Calculations with PBE, run in VASP, can tell us at which biaxial strain in the (0001) plane the minimum direct gap of Li2TaNbO6 (R3) comes to 3.498 eV, within a tolerance of 0.004 eV. The calculations can only be carried out at a fixed set of settings, namely 0, +1, +2 and +3 %.

The search opens at 0 %, with a result of 3.548 eV. The first run already used a setting at one end of the available range, and its result came out too high. That leaves only settings on one side to try, so the next run uses +2 %. It gives 3.496 eV. The value now falls within the accepted range around the target, so the search is complete after two runs.